For K2TiMoO6 (P4/mmm), the pressure is varied until the lattice parameter a is 3.9165 Å within 0.0070 Å. All runs use PBE in SIESTA 5.4.2. Runs are possible only at the following settings: 0, 5, 10, 15 and 20 GPa.

Starting at 0 GPa gives 3.9368 Å.

The current value is too high. It is known that pressure usually shortens the lattice parameters. The next setting is therefore 5 GPa, giving 3.9026 Å.

The search ends without a match. The results for 0 GPa and 5 GPa, which are neighbours, bracket 3.9165 Å, yet both fall outside the tolerance. The closest is 5 GPa at 3.9026 Å, and linear interpolation puts the target near 3.0 GPa.